## Finding the isotropic strain that gives AlN (wurtzite) a chosen pressure

The question here is which isotropic strain brings the pressure of AlN (wurtzite) to 13.9 GPa within 2.0 GPa. It is answered with r2SCAN calculations in the unnamed code. At settings other than -4.41, -3.19, -1.98, +0.32, +1.17 and +2.31 %, no runs could be done.

Starting at +0.32 % gives a value of −2.0 GPa.

Up to this point the value was too low. It is known that compressing the lattice raises the pressure, so the search moved to −1.98 % and obtained 14.2 GPa. The run at −1.98 % gives 14.2 GPa, which meets the target of 13.9 GPa. In total, two runs were needed.